I went looking among 12 crystals that contain arsenic for one with a band gap of 0.87 eV (tolerance 0.04 eV), running SIESTA 5.4.2 with PBE on one candidate after another. Before these calculations I had relaxed the crystal structures with r2SCAN.

The table below gives the mean atomic mass of each candidate, known before the search.

| candidate | structure | mean atomic mass (u) |
|---|---|---|
| In5Bi2AsP2 | Cm | 113 |
| AlGaIn4As6 | Cm | 84 |
| In4SbAs2P | Cmmm | 95 |
| Al8Sb3As3P2 | P3m1 | 54 |
| Cd2Sn2AsP3 | Cm | 79 |
| NaCa4AsO3 | P-6m2 | 34 |
| Cd2Sn2AsP3 | C2 | 79 |
| AlGa3In2As6 | Cm | 76 |
| Al5InSb5As | Cm | 78 |
| NbWAsC | Pmma | 91 |
| Nb4As3N | C2 | 76 |
| Al4GaSb4As | Cm | 74 |

From what we already know about crystals that contain arsenic, a smaller band gap usually comes with a higher mean atomic mass. That guided the next pick.

First up was Al5InSb5As, at 0.69 eV. As the last result was too low, the search moved to a lower mean atomic mass and took Al4GaSb4As (74 u), giving 0.88 eV. That makes this the crystal I was after, matching 0.87 eV closely enough.